The question was at which pressure the volume per atom of LaFeAsO (P4/nmm) came to 16.918 Å³, within 0.040 Å³. This was answered by r2SCAN calculations in VASP 6.6.1. The runs were limited to 0, 1.5, 3 and 6 GPa. No other settings were possible.

Run 1 was made at 0 GPa and gave 17.183 Å³. The value so far was too high. Since pressure lowers the volume per atom, the next run used 3 GPa, on the side this pointed to, and gave 16.702 Å³.

A straight line through the last two runs reached the target at about 1.7 GPa. The nearest available setting was 1.5 GPa, which gave 16.940 Å³. The search ended here, since the result was inside the tolerance. Total: three runs.